## Target Fermi velocity: candidates among crystals of three elements

We search 15 crystals of three elements for a Fermi velocity of 1.389 ×10⁵ m/s, allowing 0.200 ×10⁵ m/s. The Fermi velocity of each candidate is computed separately with vdW-DF-cx in SIESTA 5.4.2. The crystal structures had been relaxed with PBEsol before these calculations.

For every candidate, the mean atomic mass is known beforehand and given below.

```
candidate  structure  mean atomic mass (u)
NaNiO2          C2/m                 28.42
VMoC2           R-3m                 42.73
Co2RhRu         P3m1                 80.46
ZrHfSi2         Pmmm                 81.47
Co2MoGe      Heusler                 71.61
Co2RhMo         P3m1                 79.18
GaAuRe2       P4/mmm                159.78
TiAlCo2       P4/mmm                 48.18
LuPtSn2       P4/mmm                151.87
CuBiO2          P4mm                 76.13
AlAuTe2          R3m                119.79
Ni2RhMo         P3m1                 79.06
CoNiRu          P3m1                 72.90
Mn2CoGe        F-43m                 60.36
HfTiC            R3m                 79.46
```

The choice is guided by earlier results for crystals of three elements: where the mean atomic mass is higher, the Fermi velocity is mostly higher as well.

The first result, for AlAuTe2, is 3.678 ×10⁵ m/s.

Too high. The next choice is Co2MoGe, whose mean atomic mass of 71.61 u is lower, and its result is 1.636 ×10⁵ m/s.

From the last two results, a linear estimate points to a mean atomic mass of roughly 65.78 u. Among those left, Mn2CoGe is closest with 60.36 u. It returns 1.260 ×10⁵ m/s.

This crystal falls within the tolerance and is therefore the match. The search took three runs.